The search described below seeks the pressure at which NiSi2 (fluorite) has a minimum optical phonon frequency of 330.3 cm⁻¹, within 0.8 cm⁻¹, with every run done with PET-MAD-S 1.6 in UPET 0.3.1. Runs are available at 0, 1.5, 3 and 4.5 GPa and at no other settings, which means the setting in question can only be one of these.

At 0 GPa, the first value obtained is 324.7 cm⁻¹.
The first run sat at one end of the available settings, and its value came out too low. That left settings on one side only, so the search moved to 1.5 GPa, which gave 330.0 cm⁻¹.
This lies within the tolerance, so the search ends here after two runs.